Runs with PET-OMAD-S in UPET 0.3.1 are used to find the pressure at which VO2 (P4_2/mnm) reaches a density of 4.929 g/cm³. A deviation of up to 0.009 g/cm³ is accepted. Calculations are available only at 0, 2.5, 5 and 10 GPa.

Run 1 is at 0 GPa and gives 4.833 g/cm³. A result that is too low calls for a change of setting. The change is chosen because pressure raises the density. 5 GPa is taken next. It yields 4.931 g/cm³. The target of 4.929 g/cm³ is reached within the tolerance. The search ends after two runs. An exact value of 4.929 g/cm³ corresponds to about 4.90 GPa, by interpolation between the runs.